## A target basal-plane thermal expansion coefficient at 300 K among crystals of two elements

The search covers 9 crystals of two elements and seeks a basal-plane thermal expansion coefficient at 300 K of 10 ×10⁻⁶/K, within 1 ×10⁻⁶/K. Each step is one PBEsol calculation in Quantum ESPRESSO 7.5.

From earlier calculations, the candidates have the following shear moduli:

| candidate | shear modulus (GPa) |
|---|---|
| GeTe (R3m) | 33.49 |
| Al2Cu (I4/mcm) | 44.61 |
| PtSn (NiAs type) | 47.79 |
| TaN (WC type) | 257.53 |
| NbW2 (I4/mmm) | 123.30 |
| AlF3 (R-3c) | 59.75 |
| SiGe (P-3m1) | 53.03 |
| SrSi2 (I4_1/amd) | 41.35 |
| Al3Rh (P-6m2) | 32.86 |

Since earlier results for crystals of two elements mostly pair a higher shear modulus with a smaller basal-plane thermal expansion coefficient at 300 K, the search is guided by the shear modulus. The search starts with SiGe, which gives 3 ×10⁻⁶/K. The result is below the target. A lower shear modulus is needed, so Al3Rh (32.86 GPa) comes next and gives 17 ×10⁻⁶/K. Drawing a straight line through the last two results gives a shear modulus of about 42.95 GPa. The closest remaining crystal is SrSi2, at 41.35 GPa, with 15 ×10⁻⁶/K. The value exceeds the target, so the choice moves to a higher shear modulus. PtSn (47.79 GPa) gives 10 ×10⁻⁶/K. This crystal meets the target 10 ×10⁻⁶/K, and the search ends.